The aim is to find the volume per atom that brings the band gap of SnSe (rock salt) to 0.55 eV, to within 0.02 eV. Each run is a calculation with RPBE+D4 in the unnamed plane-wave code. Calculations are available only at 26.18, 27.271, 27.816, 28.361 and 28.907 Å³.

Starting at 27.816 Å³, the result is 0.45 eV. As the value falls short of the target and the direction is not yet known, the next run is at 26.18 Å³. It gives 0.71 eV. A linear estimate from the two latest runs gives about 27.19 Å³. Running at 27.271 Å³, the closest available setting, yields 0.54 eV. The target is reached within the tolerance, and the search finishes here.